Target: a lattice parameter b of 6.3019 Å for Te3O4 (Pmmm), within 0.0200 Å. The setting varied is pressure, and each run is carried out with PBE+D3(BJ) in the unnamed code. The permitted settings are fixed at 0, 2, 4, 6 and 8 GPa, and no other values can be requested.

We start at 0 GPa, which gives 6.4369 Å. Because pressure usually shortens the lattice parameters and the current value is too high, the workflow selects 4 GPa as the next setting. It returns 6.1852 Å. A straight line through the last two runs reaches the target at about 2.1 GPa. The nearest available setting is 2 GPa, which gives 6.2932 Å. With this value inside the tolerance, the workflow finishes.